We want a maximum zone-centre phonon frequency without LO shift of 185 cm⁻¹ for Na2SnPbI6 (P4/mmm), within 3 cm⁻¹. The setting to change is the pressure. All runs are PET-OMAD-S calculations in UPET 0.3.1. The available settings are 0, 1.5, 3 and 6 GPa. Runs at any other setting are not possible.

We begin with 0 GPa and obtain 124 cm⁻¹. The first run used the setting at one end of the range, and its result was too low. Only settings on one side remain. The next run uses 1.5 GPa and gives 143 cm⁻¹. By a straight line through the last two runs, the target lies near 4.8 GPa. The nearest setting is 6 GPa. It yields 184 cm⁻¹. This meets the target. The search is over after three runs.